A defect formation energy of 13.2 eV, within 0.3 eV, is the target. The 9 candidates are point defects in crystals that contain aluminium, and each is calculated individually with r2SCAN+D3(BJ)-ATM in the unnamed plane-wave code. The candidates are listed below together with their outward shift of the neighbours. Each value is taken from earlier calculations.

| candidate | crystal structure | defect | mean outward shift of neighbours (Å) |
|---|---|---|---|
| Al4CdP4Se | R3m | P-on-Al antisite (site 1 of 4), cell of 40 atoms | -0.026 |
| Al3Ga3Sb5As | Cm | As-on-Sb antisite (site 3 of 5), cell of 24 atoms | -0.126 |
| Al3GaO6 | Cm | O vacancy (site 2 of 6), cell of 39 atoms | -0.063 |
| AlN | wurtzite | N vacancy, cell of 35 atoms | -0.034 |
| AlP | wurtzite | P-on-Al antisite, cell of 48 atoms | 0.037 |
| Al2Ga2SnO8 | C2/m | Al vacancy, cell of 38 atoms | 0.138 |
| AlCu3 | Fm-3m | Al vacancy, cell of 31 atoms | -0.127 |
| AlGaB4N6 | Cm | N vacancy (site 4 of 6), cell of 35 atoms | 0.177 |
| Al3Ga2InN6 | Pm | Al vacancy (site 2 of 3), cell of 23 atoms | 0.248 |

Among point defects in crystals that contain aluminium, a larger outward shift of the neighbours mostly goes with a higher defect formation energy, as earlier results show. The search uses this to choose the next candidate.

The O vacancy in Al3GaO6 is calculated first. The result is 6.9 eV. A result that is too low calls for a larger outward shift of the neighbours. The candidate the Al vacancy in Al2Ga2SnO8 has 0.138 Å. It yields 13.2 eV. With this result, the target of 13.2 eV is met within the tolerance. The crystal sought has thus been found.